At which strain along [001] under uniaxial stress does the volume per atom of TiRu (CsCl type) reach 14.68 Å³, within 0.01 Å³? Calculations with PBE in VASP 6.6.1 answer this. For this question the available settings are 0, +1, +2 and +3 %. No other values can be computed.

Starting at 0 %, the calculation gives 14.60 Å³.
It is known that stretching a crystal usually gives it more volume. As the value obtained so far is too low, the search moves to +1 %, and the result there is 14.68 Å³.
Since this falls within the tolerance, the search is complete after two runs.